Among 12 crystals that contain germanium, one is sought whose density lies within 0.30 g/cm³ of 4.63 g/cm³. Candidates are calculated one after the other, using PBEsol in Quantum ESPRESSO.

For all candidates, the mean atomic mass is known in advance. It is listed here.

| candidate | structure | mean atomic mass (u) |
|---|---|---|
| Zr4Ge3Sn | P3m1 | 87.7 |
| V2W2Si5Ge3 | Pm | 69.0 |
| Ni2SiGe | Pmc2_1 | 54.5 |
| Si7Ge3 | R3m | 41.4 |
| Si3GeO8 | C2 | 23.7 |
| ZrHfTiGeO8 | I-4 | 43.2 |
| CaGe2 | Cmmm | 61.8 |
| HfNiGe2 | Pmn2_1 | 95.6 |
| ZrSi2GeO8 | Imm2 | 29.0 |
| Zn2Ge3 | C2/m | 69.7 |
| ZrPt3Si3Ge | Pm | 104.2 |
| MgGeO3 | R-3 | 29.0 |

Earlier results for crystals that contain germanium show that a higher mean atomic mass mostly goes with a higher density. This guides the choice of candidates. Si7Ge3 is calculated first. It gives 3.31 g/cm³. Too low. CaGe2 is chosen next for its higher mean atomic mass of 61.8 u. The result is 4.56 g/cm³. This crystal is the one sought. The search ends.